The task here is to find the biaxial strain in the (010) plane at which the volume per atom of GaInSbAs (Pmm2) comes to 28.30 Å³, within 0.06 Å³. We answer it by calculation with r2SCAN in GPAW. Only a discrete set of settings can be examined here, namely -1.5, -0.75, 0, +0.75 and +1.5 %.

We begin at -1.5 % and obtain 27.99 Å³. It helps here to recall that stretching a crystal usually gives it more volume. The value obtained so far is too low, so the next run uses -0.75 %, on the side this indicates, and yields 28.28 Å³. With this result inside the tolerance, the search is complete. It took two runs.